Using the number of layers to bring the electron affinity of CdCl2 (P-4m2) to a chosen value

We wanted to find the number of layers at which CdCl2 (P-4m2) had an electron affinity of 4.71 eV, give or take 0.02 eV. For that we ran PBE+D3(BJ) in the unnamed code. Only the settings 1, 2, 3 and 5 layers are admissible for the calculations.

At 2 layers, the starting point, the calculation gave 4.52 eV. Since the result was too low and one run said nothing about the direction, the next run went at 5 layers. It came out at 4.72 eV. So we had hit the target within the tolerance and stopped.